Biaxial strain in the (001) plane as a control on the mean nearest-neighbour distance of Mg2ScGa3O8 (Cm)

The aim here is to find the biaxial strain in the (001) plane at which Mg2ScGa3O8 (Cm) attains a mean nearest-neighbour distance of 1.9654 Å, to within 0.0008 Å. The mean nearest-neighbour distance is computed with PBE in VASP. No settings other than -1.5, -0.75, 0, +0.75 and +1.5 % were considered in the runs.

The search opens with a run at +0.75 %, which gives 1.9737 Å.
The current value is too high, and the physics offers a clear guide here: stretching a crystal usually moves its atoms apart. Following this, the search turns to 0 %, where the value is 1.9696 Å.
Fitting a straight line to the last two results gives an estimate of about -0.77 %. The nearest available choice is -0.75 %, where the calculation returns 1.9657 Å.
This meets the target of 1.9654 Å within the tolerance, which concludes the search after three runs.

Taken together, the runs described above are shown in the table that follows, in the order they were completed.

```json
[
  {"strain (%)": 0.75, "mean nearest-neighbour distance (Å)": 1.9737},
  {"strain (%)": 0, "mean nearest-neighbour distance (Å)": 1.9696},
  {"strain (%)": -0.75, "mean nearest-neighbour distance (Å)": 1.9657}
]
```